# Mean nearest-neighbour distance of HfO2 (P4_2/mnm) as a function of strain along [100] under uniaxial stress

The question is: what strain along [100] under uniaxial stress brings the mean nearest-neighbour distance of HfO2 (P4_2/mnm) to 2.0703 Å, to within 0.0004 Å? The calculations use PBEsol in VASP. The available settings are -3, -2, -1 and 0 %. Values between them cannot be run.

At 0 %, the first run gives 2.0758 Å. At this point the result is too high. It is known that stretching a crystal usually moves its atoms apart. Applying this, the next setting is -2 %, and the run gives 2.0700 Å. This is within the tolerance, so the search ends.